In this example, the question is at which biaxial strain in the (001) plane the Drude plasma energy of Mo (bcc) reaches 9.096 eV, within 0.020 eV. To answer it, we run calculations with LDA in Elk. One detail to keep in mind is that the crystal structures were relaxed with PBEsol before these calculations were made. Before you choose, check which settings are available. The calculations exist only for -1.6, -0.8, 0, +0.8 and +1.6 %.

To begin, a run at 0 % yields 8.830 eV. The value is too low. To learn which way to move, we need a second point, so we run at +1.6 % and get 8.634 eV. A straight line through the last two runs reaches the target at about −2.17 %. The nearest available setting is −1.6 %, which gives 9.105 eV. That is within the tolerance of the target, so the search is finished.

Below, each run from the steps above appears once, in the same order as in the text.

| strain (%) | Drude plasma energy (eV) |
|---|---|
| 0 | 8.830 |
| 1.6 | 8.634 |
| −1.6 | 9.105 |